The biaxial strain in its plane at which the electron affinity of SnS2 (single layer) reaches 5.078 eV, within 0.008 eV, was determined by calculations with HSE06@PBE in GPAW 26.7.0. All structures used here had first been relaxed with r2SCAN. The settings at which runs are possible are limited to 0, +1, +2 and +3 %.

At +2 %, the first run gave 5.035 eV. Too low a value was obtained, and one run does not show which way to go. A second run at +1 % gave 4.985 eV. From a straight line through the last two runs, the target is expected at about +2.9 %. The closest available setting is +3 %, and it gave 5.081 eV. This lies within the tolerance, and the search was stopped after three runs.